## Minimum direct gap of GaCuO2 (R-3m) as a function of pressure

For GaCuO2 (R-3m), we look for the pressure at which the minimum direct gap equals 1.610 eV within a tolerance of 0.010 eV. The answer is found by running vdW-DF-cx calculations in SIESTA at several settings. Runs can be carried out at 0, 2.5, 5 and 10 GPa and at no other settings.

Starting at 5 GPa, the value obtained is 1.677 eV. Being too high, this first value calls for a second run to find the direction. At 10 GPa the result is 1.818 eV. Drawing a straight line through the two most recent results puts the target at about 2.6 GPa. The closest setting that can be used is 2.5 GPa, which gives 1.603 eV. That result lies close enough to the target of 1.610 eV, and no further runs were needed.

For reference, the following table gives each of these runs in the sequence in which they were performed.

| pressure (GPa) | minimum direct gap (eV) |
|---|---|
| 5 | 1.677 |
| 10 | 1.818 |
| 2.5 | 1.603 |